Among 12 crystals of space group P4/mmm that contain rhodium, the task is to find one with a density of states near the Fermi level of 1.089 states/eV per atom, within 0.030 states/eV per atom. The density of states near the Fermi level is calculated with PBEsol in GPAW 26.7.0, one candidate at a time. Below is a table of the candidates and their known mean atomic mass.

| candidate | mean atomic mass (u) |
|---|---|
| Pt7Rh | 184 |
| Ti2Al2RhRu3 | 69 |
| AgRh3 | 104 |
| Al2Rh | 52 |
| AlFe2Rh | 60 |
| NbCo2Rh | 78 |
| Co2RhMo | 79 |
| Al2CoRh | 54 |
| NbAl5Rh4 | 64 |
| TaCu2Rh | 103 |
| Fe2CoRh | 68 |
| TaRh6W | 123 |

Earlier results for crystals of space group P4/mmm that contain rhodium show that those with a higher mean atomic mass mostly have a higher density of states near the Fermi level. This guides the choice of candidates.

1. We start with AlFe2Rh, which gives 0.763 states/eV per atom.
2. The result is below the target. We therefore move to a crystal with a higher mean atomic mass, namely TaCu2Rh (103 u), which gives 1.014 states/eV per atom.
3. A linear estimate from the last two results places the target near a mean atomic mass of 116 u. The closest remaining candidate is TaRh6W (123 u), which gives 0.570 states/eV per atom.
4. For TaRh6W, the value moved away from the target rather than toward it. The mean atomic mass is therefore not all that counts, and the search goes on. Since the value is too low, the next choice is Pt7Rh, with a higher mean atomic mass of 184 u. The result is 1.077 states/eV per atom.

The result lies within the tolerance, which makes this the crystal the search set out to find.